Among 8 crystals of the NiAs type, find one with a Debye temperature of 360.17 K to within 20.00 K. Each candidate needs its own PET-OMat-S calculation in UPET.

The table shows the volume per atom for every candidate, taken from earlier calculations.

| candidate | volume per atom (Å³) |
|---|---|
| AuBi | 26.3 |
| AuSi | 18.4 |
| CoPt | 13.6 |
| MoP | 14.5 |
| PdPb | 22.8 |
| InBi | 32.0 |
| NbP | 16.1 |
| TaAs | 17.5 |

Earlier work on crystals of the NiAs type helps here. In those crystals, the Debye temperature mostly falls as the volume per atom rises. So we pick candidates accordingly.

We begin with AuBi. It gives 77.01 K. Too low. The next candidate should have a smaller volume per atom. We take TaAs (17.5 Å³), which gives 366.33 K. That matches 360.17 K. The search ends after two runs.